### Searching crystals that contain mercury for a target formation energy

There are 12 crystals that contain mercury to choose from. We want a formation energy of -0.092 eV/atom, with a tolerance of 0.020 eV/atom. GPAW 26.7.0 computes one candidate at a time with PBEsol. The mean nearest-neighbour distance of every candidate is known from earlier calculations. It is shown below.

| candidate | structure | mean nearest-neighbour distance (Å) |
|---|---|---|
| Zn3HgSe4 | P3m1 | 2.47 |
| Cd2Hg2Te2SeS | Pmm2 | 2.64 |
| ZnHgSeS | P4/mmm | 2.68 |
| Hg3Te2S | P3m1 | 2.68 |
| Ga2Hg3Pt3 | Pmm2 | 2.66 |
| CuAgHgSnS4 | I-4 | 2.36 |
| MgHgS2 | R-3m | 2.38 |
| ZnHgS2 | R3m | 2.38 |
| Zn2BeHg3S6 | Cm | 2.31 |
| Zn2BeHg3Se6 | Cm | 2.43 |
| Hg2AsF | P3m1 | 2.48 |
| CaHfAg7Hg3 | Pm | 2.88 |

The choice rests on earlier results for crystals that contain mercury. There, a larger mean nearest-neighbour distance mostly comes with a higher formation energy.

The first candidate is Ga2Hg3Pt3. Its formation energy comes out as -0.117 eV/atom.

The value falls short of the target. We pick a larger mean nearest-neighbour distance. ZnHgSeS has 2.68 Å and yields -0.238 eV/atom.

This result of ZnHgSeS runs against the guide. So the mean nearest-neighbour distance is not the only thing that counts. We go on with the search. Since the result is too low, the next candidate has a larger mean nearest-neighbour distance. I chose CaHfAg7Hg3 (2.88 Å), which gives -0.085 eV/atom.

That is the crystal we wanted. The search took three runs.